## Finding a target shear modulus among crystals that contain titanium

The task is to find, among 11 crystals that contain titanium, one with a shear modulus of 120.9 GPa, within 2.0 GPa. Candidates are calculated one by one with PET-OMat-S in UPET 0.3.1.

Each candidate has a known volume per atom from earlier work. The values are these:

```
candidate,volume per atom (Å³)
TiCo3 (Cu3Au type),11.410
Ti2CrN3 (I4/mmm),9.342
TiAl2Co2W (Pm),13.419
TiTaSi2 (Pmmm),15.300
Zr2Ti2Si5Ge3 (C2),16.219
TiNbVN3 (P3m1),9.864
TiTaCo3Ru3 (P4mm),13.194
TiNbSi2 (Immm),15.373
Zr2TiMoN4 (P3m1),11.212
HfTi3Si3Ge (Pm),15.849
Ti2Ta4NbVB8 (C2/m),11.743
```

The choice rests on earlier results for crystals that contain titanium. In these, the shear modulus mostly falls as the volume per atom rises. For TiTaCo3Ru3, the first candidate, the calculation gives 93.2 GPa. Too low. Next comes a crystal with a smaller volume per atom, TiNbVN3 (9.864 Å³). Result: 123.2 GPa. Too high. Next comes a crystal with a larger volume per atom, Zr2TiMoN4 (11.212 Å³). Result: 131.2 GPa. With Zr2TiMoN4 the result got worse, not better. So the volume per atom is not the whole story. The search continues. Since the result is too high, the next candidate has a larger volume per atom. This is Ti2Ta4NbVB8, with 11.743 Å³. Its result: 120.0 GPa. This crystal matches the target 120.9 GPa. The search stops after four runs.